### Tuning the lattice parameter a of NiPd (R-3m) through the share of Pd replaced by Cd

The aim of this part of the work was to locate the share of Pd replaced by Cd for which the lattice parameter a of NiPd (R-3m) equals 2.697 Å within a tolerance of 0.002 Å. The calculations were carried out with PBE in the unnamed plane-wave code. Since runs are possible only at 0, 5.56, 12.5 and 25 %, the answer is restricted to these values.

Starting at 25 %, we obtain 2.738 Å. With the first run at the edge of the range giving too high a value, the search could continue in one direction only, and the run at 12.5 % then gave 2.706 Å. Because the value moved towards the target but fell short, we went on to 0 %, where the calculation yields 2.691 Å. The straight line defined by the last two results crosses the target at approximately 5.0 %, so the next run was made at 5.56 %, the nearest available setting. It yields 2.697 Å. The result is thus within the tolerance, and the search concluded after four runs in total.

The following table reports each of these runs in turn, following the order in which they were performed.

| share replaced (%) | a (Å) |
|---|---|
| 25 | 2.738 |
| 12.5 | 2.706 |
| 0 | 2.691 |
| 5.56 | 2.697 |